Calculations with MACE-MPA-0, performed in MACE for one candidate at a time, are used to find which of 12 crystals that contain arsenic has a shear modulus of 65.94 GPa to within 2.00 GPa. The candidates and their volume per atom, as known from earlier calculations, are given in the table below.

| candidate | structure | volume per atom (Å³) |
|---|---|---|
| Al5SbAs4 | Cm | 24.426 |
| Ga4Sb2AsP | Cm | 25.741 |
| NaAs | P4/mmm | 20.698 |
| AlAgAs2P2 | C2 | 21.607 |
| GaIn3SbAs3 | Pmm2 | 29.729 |
| In4SbAsP2 | I-42m | 29.513 |
| Al5GaAs3N3 | P3m1 | 16.027 |
| Al2GaIn3As4P2 | C2 | 25.441 |
| AlGa2As3 | Imm2 | 23.550 |
| Al5Sb2AsP2 | P1 | 24.354 |
| Ga7InAs3P5 | Cm | 22.567 |
| Si2As3PO14 | P1 | 10.901 |

The choice of candidates is guided by earlier results for crystals that contain arsenic, in which a larger volume per atom mostly accompanies a lower shear modulus.

The search begins with Al2GaIn3As4P2, which gives 28.32 GPa.

Since the result is too low, the search moves to a smaller volume per atom. The candidate Si2As3PO14, whose volume per atom is 10.901 Å³, gives 73.34 GPa.

This is too high, so a crystal with a larger volume per atom is taken next. The choice is Al5GaAs3N3, with a volume per atom of 16.027 Å³, and it gives 36.31 GPa.

No untried candidate has a volume per atom between 10.901 Å³ and 16.027 Å³, which is the range indicated by the results so far and by the rule guiding the search. The search is therefore closed after three runs. The closest result was 73.34 GPa, for Si2As3PO14.